Which of 10 crystals that contain iron has a density of 8.11 g/cm³, within 0.30 g/cm³? The density is calculated with optB88-vdW in SIESTA 5.4.2, one candidate at a time.

The following table gives the mean atomic mass, already known, for every candidate.

```
candidate	mean atomic mass (u)
MnFe3 (Cmmm)	55.6
FeCl2 (Pnn2)	42.2
BaCdFeH6 (F-43m)	34.6
Fe2GeP (P-6m2)	53.8
FeSi (CsCl type)	42.0
AlFePtRh (Pmmm)	95.2
BaSrFeH6 (F-43m)	31.9
FeCo2Ni (P4/mmm)	58.1
Mn2FeNi (P4/mmm)	56.1
FePd3 (Cu3Au type)	93.8
```

The choice is guided by earlier results for crystals that contain iron, in which the density is mostly higher where the mean atomic mass is higher.

The search is begun with BaSrFeH6, for which 4.27 g/cm³ is obtained.

The value falls short of the target. Next, FeCo2Ni is chosen for its higher mean atomic mass (58.1 u), and 8.74 g/cm³ is obtained.

A straight line through the last two results puts the target at a mean atomic mass of about 54.4 u. Of the candidates left, Fe2GeP comes nearest, at 53.8 u. It gives 6.90 g/cm³.

By a straight line through the last two points, the target lies near a mean atomic mass of 56.6 u. Mn2FeNi, with 56.1 u, comes closest and gives 7.93 g/cm³.

The search is ended here, since this crystal is the one sought. It was found after four runs.